**Screening films with (11-20) faces for a wanted ionisation energy**

Here there are 12 films with (11-20) faces, and the goal is the one whose ionisation energy comes to 4.41 eV, within 0.08 eV. Each candidate is calculated separately with PBE, using the unnamed code.

Each candidate's band gap is already known from earlier calculations, and the table below lists them:

| candidate | crystal structure | film | band gap (eV) |
|---|---|---|---|
| In2AsP(11-20) | R3m | 4.3 Å | 1.7 |
| ZnHgO2(11-20) | P3m1 | 5.1 Å | 1.5 |
| AlInO3(11-20) | R3m | 11.5 Å | 1.5 |
| Al2TeC(11-20) | R3m | 5.4 Å | 0.2 |
| NaHClF(11-20) | R3m | 4.1 Å | 5.3 |
| Ga4SbAsP2(11-20) | R3m | 6.1 Å | 0.3 |
| Ga2SbP(11-20) | R3m | 4.1 Å | 1.4 |
| MgZn2Te3(11-20) | P3m1 | 6.7 Å | 1.9 |
| Hg5Te2S3(11-20) | R3m | 4.4 Å | 1.3 |
| SnPbTeS(11-20) | R3m | 6.6 Å | 0.5 |
| Hg3TeS2(11-20) | P3m1 | 8.8 Å | 0.7 |
| Be3CdTe2S2(11-20) | R3m | 9.8 Å | 1.8 |

Earlier results for films with (11-20) faces show that a larger band gap mostly goes with a higher ionisation energy, and we use that to pick the next candidate. First up is AlInO3(11-20), which gives 6.38 eV. The value lies above the target. A crystal with a smaller band gap should help, so Al2TeC(11-20) (0.2 eV) is next, giving 4.36 eV. That settles it: this crystal is the one we were looking for.